This search looked for a crystal among 13 crystals that contain zinc whose band gap was 3.486 eV to within 0.100 eV. Each candidate was calculated separately with WC in GPAW 26.7.0. Before these calculations, the structures had been relaxed with PBEsol. Values of mean atomic mass, available in advance for all candidates, are listed here.

```
candidate             structure  mean atomic mass (u)
Zn5HgS6                      Pm                 59.99
RbZnF3         cubic perovskite                 41.57
ZnTe                     P6_3mc                 96.49
Zn3Cd3SeS5                 P3m1                 64.39
ZnCdCu4Pb2Te8              Amm2                116.70
ZnPbSe2                  P6_3mc                107.63
ZnPb2Se3                   P3m1                119.45
Zn2BeCu3                  P-3m1                 55.07
K6ZnCdH10                 I-42m                 23.47
Zn2AsI                     R-3m                 83.15
ZnHgPbS3                   P3m1                 94.89
ZnCdHgS3                   P3m1                 79.09
Zn2Al3GaO8                 R-3m                 29.24
```

Earlier results for crystals that contain zinc showed that those with a higher mean atomic mass mostly had a smaller band gap. This guided the choice of candidates.

1. ZnCdHgS3 was calculated first and gave 0.452 eV.
2. Being too low, the value called for a crystal with a lower mean atomic mass. K6ZnCdH10, at 23.47 u, was chosen and gave 3.485 eV.

This crystal was within the tolerance of the target, and the search ended after two runs.